Adjusting biaxial strain in the (10-10) plane to reach a chosen density of states near the Fermi level in NiPd (WC type)

Calculations with LDA in FLEUR were used to find the biaxial strain in the (10-10) plane that brought the density of states near the Fermi level of NiPd (WC type) to 2.095 states/eV per atom, within 0.005 states/eV per atom. The calculations started from structures already relaxed with PBE. Runs were possible only at -1.5, -0.75, 0, +0.75 and +1.5 %.

The series began at 0 %, with a result of 2.055 states/eV per atom.

Since the value was too low and one run gave no direction, the next run was placed at +1.5 %. Result: 2.092 states/eV per atom. The search ended here, since the result was inside the tolerance. Total: two runs.